ZnGeN2 (Pna2_1): determination of the thickness of a film with (100) faces required for a specified band gap

This memo sets out a search for the thickness of a film with (100) faces giving ZnGeN2 (Pna2_1) a band gap of 1.628 eV within 0.030 eV, using PBEsol calculations in Quantum ESPRESSO. Calculations can only be run at the following settings: 5.4, 8.2, 10.9 and 13.6 Å.

A first calculation at 8.2 Å yields 1.197 eV. The value is below the target. With only one point the direction is unknown, so we tried 10.9 Å, which gives 1.142 eV. Wrong direction: the next run was therefore at 5.4 Å, on the opposite side, and gives 1.615 eV. The result is within tolerance of the target of 1.628 eV, and the search closes here.

For reference, all runs are tabulated below in chronological order.

```json
[
  {"thickness (Å)": 8.2, "band gap (eV)": 1.197},
  {"thickness (Å)": 10.9, "band gap (eV)": 1.142},
  {"thickness (Å)": 5.4, "band gap (eV)": 1.615}
]
```